The question is at which strain along [001] under uniaxial stress the mean nearest-neighbour distance of GaB5As6 (Pmm2) reaches 2.0973 Å, to within 0.0005 Å. We answer it by calculation with PBEsol in GPAW 26.7.0. The calculations are limited to a fixed set of settings, namely -3, -2, -1 and 0 %, and no values in between are available.

The first calculation is done at -3 %. It gives 2.0909 Å. The value so far is too low. Since stretching a crystal usually moves its atoms apart, the next setting should lie on the side this indicates, and so we take -1 %, which gives 2.0976 Å. That lies within the tolerance of the target, so the search ends here. Between the runs, by interpolation, precisely 2.0973 Å corresponds to about -1.09 %.